Locating a specified volume per atom among crystals of space group F-43m

This memo records a search among 16 crystals of space group F-43m for a volume per atom of 34.2 Å³ within 0.9 Å³, calculating one candidate at a time with PBE in VASP. For guidance, the already known mean atomic mass of the candidates is tabulated below.

| candidate | mean atomic mass (u) |
|---|---|
| Si5Te | 45 |
| InBiSe4 | 107 |
| Al4Cd | 44 |
| Ta4TeI | 163 |
| ZnS7 | 36 |
| PdRu5Si | 91 |
| Cu5Mo | 69 |
| NdS5 | 51 |
| WSi4B | 51 |
| Ti2Hg | 99 |
| YTl4P | 156 |
| MgSn4N | 86 |
| MgSb7 | 110 |
| Zn4SnN | 66 |
| Hf4Cl3 | 117 |
| Li4TmGe | 45 |

The choice of candidate follows a trend seen in earlier results for crystals of space group F-43m. There, a higher mean atomic mass mostly comes with a larger volume per atom. The first candidate is MgSn4N, with a volume per atom of 25.9 Å³. The last value is too low. Moving to a higher mean atomic mass, the next candidate is Hf4Cl3, with 117 u. It gives 34.6 Å³. This crystal is the one sought. The search is complete.